Which strain along [110] under uniaxial stress brings the mean nearest-neighbour distance of Si2GeC (P-4m2) to 2.120 Å, within 0.001 Å, was established by successive PBE calculations with CP2K 2026.2. Only the settings -1, 0, +1 and +2 % can be examined, as the runs are restricted to these values.

Starting at 0 %, the calculation gives 2.124 Å. Because stretching a crystal usually moves its atoms apart, a result that is too high points to the side of the range where -1 % lies, and the run at that setting gave 2.120 Å. This is close enough to the target of 2.120 Å, and the search ended after two runs.